Biaxial strain in the (0001) plane as a means of setting the mean nearest-neighbour distance of Mo2SeS3 (P3m1)

We determine the biaxial strain in the (0001) plane at which the mean nearest-neighbour distance of Mo2SeS3 (P3m1) reaches 2.4121 Å to within 0.0020 Å, using PBE+D3(BJ) calculations performed with GPAW 26.7.0. The set of settings at which runs were possible comprises -3, -1.5, 0, +1.5 and +3 % and no others.

The first run, at 0 %, gives 2.4214 Å.
The value obtained so far is too high. Since stretching a crystal usually moves its atoms apart, the next run used −3 %, which gave 2.4027 Å.
A straight line through the last two runs reaches the target at approximately −1.5 %. The nearest available setting, −1.5 %, gives 2.4115 Å.
This falls within the tolerance, and the search is accordingly concluded.